# Which share of Te replaced by Se gives TiSn3Te4S4 (C2/m) the lattice parameter b we want

So for TiSn3Te4S4 (C2/m), we're looking for the share of Te replaced by Se where the lattice parameter b comes out at 8.201 Å, within 0.050 Å. The runs are PBEsol, done in CP2K 2026.2. The choices are 0, 25, 50, 75 and 100 %. Those are the only settings we can run.

The first run is at 100 %, and it gives 7.765 Å. The first run used the extreme setting. Its value came out too low. That leaves one direction. We try 75 % and get 7.961 Å. A linear estimate from the last two runs says about 44 %. Closest available is 50 %. It gives 8.167 Å. That is close enough to 8.201 Å. The search is done after three runs.